At which biaxial strain in the (0001) plane does the volume per atom of Ti4NiPt3Ge4 (R3m) reach 16.940 Å³, within 0.050 Å³? Calculations with PET-OMat-S in UPET answer this. Only the values -1.5, 0, +1.5 and +3 % can be sampled in the calculations.

The search begins at 0 %, which gives 17.258 Å³. The value so far is too high. We know that stretching a crystal usually gives it more volume. The next run therefore used −1.5 %. It gave 16.941 Å³. This meets the target of 16.940 Å³ within the tolerance. The search ends.